Among 11 crystals that contain mercury, the aim was to find one whose elastic constant C11 is 89 GPa, give or take 1 GPa. Each candidate was calculated in turn with Stillinger-Weber, using LAMMPS. Earlier calculations already give us the volume per atom for every candidate, listed here:

\begin{tabular}{lrr}
\hline
candidate & structure & volume per atom (Å³) \\
\hline
Zn3Hg3Te5S & P3m1 & 29.146 \\
Zn2CdHgTe4 & P3m1 & 30.950 \\
CdHg4S5 & P3m1 & 25.074 \\
Hg3TeS2 & P3m1 & 27.587 \\
HgCdSe2 & P3m1 & 27.914 \\
ZnCdHg2Te2S2 & P3m1 & 27.817 \\
Zn2Hg2TeSe2S & R3m & 25.793 \\
ZnHgSe2 & P-4m2 & 25.320 \\
Hg6TeS5 & P3m1 & 26.310 \\
ZnCd2HgSe4 & P3m1 & 26.424 \\
Hg2SeS & P3m1 & 26.570 \\
\hline
\end{tabular}

Earlier results for crystals that contain mercury show that those with a larger volume per atom mostly have a lower elastic constant C11, and I used that to guide the choice.

For HgCdSe2, the first candidate, the elastic constant C11 came out as 87 GPa. The value falls short, which calls for a smaller volume per atom. ZnCdHg2Te2S2, with 27.817 Å³, gave 82 GPa. The value for ZnCdHg2Te2S2 moved away from the target rather than towards it, a sign that the volume per atom alone doesn't decide things. Being below the target, this pointed towards a smaller volume per atom, so I took Hg2SeS next, with a volume per atom of 26.570 Å³, and got 90 GPa. So this is the crystal in question, and the search ended after three runs.